Which pressure gives LaYMgO4 (I4mm) a volume per atom of 12.322 Å³? We accept any result within 0.020 Å³. To find out, we run PET-MAD-S 1.6 calculations in UPET. Only the following settings can be chosen for a run: 0, 2, 4 and 6 GPa.

At 0 GPa, the first calculation yields 12.639 Å³.

The current value is too high. Here the physics helps, since pressure lowers the volume per atom. The next setting is therefore 4 GPa. It gives 12.314 Å³.

The result is close enough to the target of 12.322 Å³. We can stop the search now.